Our goal is a mean nearest-neighbour distance of 2.5991 Å, within 0.0200 Å, among 12 crystals that contain palladium. We compute the mean nearest-neighbour distance of one candidate after another with rSCAN in VASP. For each candidate, the table gives the known mean atomic mass.

| candidate | mean atomic mass (u) |
|---|---|
| Pd3Ir3Si2Ge (P-6) | 114 |
| CoPd3 (Cu3Au type) | 95 |
| K2PdC2 (P-3m1) | 42 |
| K2PdO2 (Immm) | 43 |
| LaPd5 (P6/mmm) | 112 |
| BaPd2As2 (I4/mmm) | 100 |
| PdTe (rock salt) | 117 |
| MnPd2Sb (Heusler) | 97 |
| CuAu2Pd3Sn6 (P-3m1) | 124 |
| PdIrGe (P4/nmm) | 124 |
| Rb2PdC2 (P-3m1) | 60 |
| Cs2PdC2 (P-3m1) | 79 |

Earlier results for crystals that contain palladium show that those with a higher mean atomic mass mostly have a larger mean nearest-neighbour distance. We use this to guide the choice.

For LaPd5, our first candidate, the mean nearest-neighbour distance is 2.7548 Å. Since the value lies above the target, we move to a lower mean atomic mass and take CoPd3, at 95 u. It yields 2.7097 Å. The last two results, on a straight line, place the target at a mean atomic mass near 53 u. Rb2PdC2 lies closest with 60 u and gives 2.1652 Å. The result falls short, so we pick Cs2PdC2, whose mean atomic mass is higher at 79 u. We obtain 2.2369 Å. After four runs, we stop the search. The rule and the results point to a mean atomic mass between 79 u and 95 u, and no candidate we have not yet tried lies in that window. CoPd3 comes closest, with 2.7097 Å.